We want to know at which pressure the lattice parameter a of Co3IrSi3Ge (R3) reaches 6.431 Å, within 0.005 Å. We answer this with PBE calculations in SIESTA 5.4.2. Runs are available at 0, 2.5, 5 and 7.5 GPa and at no other settings.

A first calculation at 0 GPa returns 6.448 Å. The value obtained so far is too high. Since pressure usually shortens the lattice parameters, the next run uses 5 GPa, which gives 6.397 Å. The linear estimate from the last two runs is about 1.7 GPa. The nearest setting we can use is 2.5 GPa, and it gives 6.422 Å. The target of 6.431 Å is bracketed by the results of the adjacent settings 0 GPa and 2.5 GPa, and neither result lies within the tolerance. This ends the search without a match. The best available is 2.5 GPa, with 6.422 Å, while a straight line between the two results gives about 1.6 GPa as the setting that would reach the target.